The question is which of 8 crystals of space group I4/mmm that contain nitrogen has a density of states near the Fermi level of 0.214 states/eV per atom, within 0.020 states/eV per atom. The density of states near the Fermi level is calculated for one candidate at a time with PBEsol in the unnamed plane-wave code.

The mean nearest-neighbour distance values below come from earlier calculations, one for each candidate.

```
candidate	mean nearest-neighbour distance (Å)
TiNb2CN2	2.121
HfNb2CN2	2.213
YIn4N5	2.290
ZrNb2CN2	2.199
Nb4VN5	2.125
HfMo3N4	2.150
Zr3CN2	2.285
HfV3N4	2.069
```

Earlier results show that, for crystals of space group I4/mmm that contain nitrogen, those with a larger mean nearest-neighbour distance mostly have a lower density of states near the Fermi level. The choice of candidates follows this. Starting with YIn4N5, the calculated density of states near the Fermi level is 0.119 states/eV per atom. The value is below the target. A crystal with a smaller mean nearest-neighbour distance is needed, so I took HfNb2CN2 (mean nearest-neighbour distance of 2.213 Å), and it gives 0.398 states/eV per atom. Drawing a straight line through the last two points, the target corresponds to a mean nearest-neighbour distance near 2.264 Å. The nearest remaining crystal is Zr3CN2 (2.285 Å), which gives 0.270 states/eV per atom. So the search stops here without a hit. From what we have computed and the rule we followed, the mean nearest-neighbour distance of the wanted crystal should lie between 2.285 Å and 2.290 Å. None of the remaining untried candidates lies there, and the nearest value we found was 0.270 states/eV per atom, for Zr3CN2.